To find out at which share of Y replaced by Ni the density of YAl (CsCl type) equals 5.21 g/cm³ to within 0.09 g/cm³, a series of PBEsol calculations was run in VASP 6.6.1. Only the settings 0, 25, 50, 75 and 100 % were available for the runs.

The first run, at 100 %, gives 6.06 g/cm³. Run one used an end setting and came out too high. That leaves settings on one side only. Next is 50 %, which gives 4.83 g/cm³.

A linear estimate from the last two runs puts the target near 65 %, so I chose the nearest available setting, 75 %, where the result is 5.25 g/cm³. As this falls within the allowed deviation from 5.21 g/cm³, the search stopped here, having taken three runs in total.